Which share of Ga replaced by In gives Ga6As5P (Cm) the mean nearest-neighbour distance we want?

Calculations with SevenNet-0, run in SevenNet 0.13.0, are used here to find the share of Ga replaced by In that brings the mean nearest-neighbour distance of Ga6As5P (Cm) to 2.6344 Å within 0.0090 Å. Not every setting is open to calculation. Runs can be carried out at 0, 16.7, 50, 83.3 and 100 % only.

At 0 %, the starting point, the result is 2.4441 Å. With the first run at a limit of the range and its value too low, the remaining candidates all lie on one side. Trying 16.7 % next gives 2.4643 Å.

Closer, but not close enough. Pushing on to 83.3 % gives 2.5634 Å. Heading the right way but not yet there, the next calculation goes on to 100 %. It returns 2.6331 Å. That is within the tolerance, so the search ends after four runs.